**Going through crystals of space group C2/m that contain ruthenium to match a maximum zone-centre phonon frequency without LO shift**

The goal is to find, among 13 crystals of space group C2/m that contain ruthenium, one with a maximum zone-centre phonon frequency without LO shift of 205.2 cm⁻¹ to within 20.0 cm⁻¹. We compute the maximum zone-centre phonon frequency without LO shift candidate by candidate, using MACE-MPA-0 in MACE 0.3.16. Earlier calculations have the bulk modulus for all the candidates, listed below.

| candidate | bulk modulus (GPa) |
|---|---|
| Ca2HfRuO6 | 165.6 |
| Ba2ZrRuO6 | 129.3 |
| Co3RuSi8 | 174.9 |
| TiRu3O8 | 215.0 |
| CoIr2Ru | 325.1 |
| Sr2HfRuO6 | 156.9 |
| Ta2Co3IrRu2 | 265.4 |
| RuSnPb2O6 | 135.8 |
| NiPtRu2 | 258.4 |
| Ca2ScRuO6 | 149.9 |
| Ni8PtRu3 | 231.2 |
| Al5Cu3Ru2 | 156.0 |
| CoRuSi4 | 167.3 |

Because earlier results for crystals of space group C2/m that contain ruthenium show a higher bulk modulus mostly paired with a lower maximum zone-centre phonon frequency without LO shift, the bulk modulus guides which candidate to try. Our first calculation is for Ca2HfRuO6, which comes to 745.0 cm⁻¹. The value is too high. A crystal with a higher bulk modulus is taken next, CoIr2Ru (325.1 GPa), and gives 198.6 cm⁻¹. So the search is over, since this crystal is the one being looked for.